Finding the biaxial strain in the (001) plane at which SnF4 (I4/mmm) reaches a chosen in-plane stress

This part asks at which biaxial strain in the (001) plane the in-plane stress of SnF4 (I4/mmm) comes to -4.32 GPa, with a tolerance of 0.60 GPa. To answer this, calculations were run with LDA in CP2K. Only a fixed set of settings is available for the runs, namely -1.6, -0.8, +0.8 and +1.6 %.

At -0.8 %, the first calculation gives -2.59 GPa.

Because more stretching needs more tensile stress, and the value at this point is too high, it makes sense to move to -1.6 %. This run gave -5.44 GPa.

No setting gives a result within the tolerance. The settings -1.6 % and -0.8 % are next to each other, and the target of -4.32 GPa falls between their results. Of the two, -1.6 % comes closest with -5.44 GPa, and a linear interpolation places the target at roughly -1.29 %.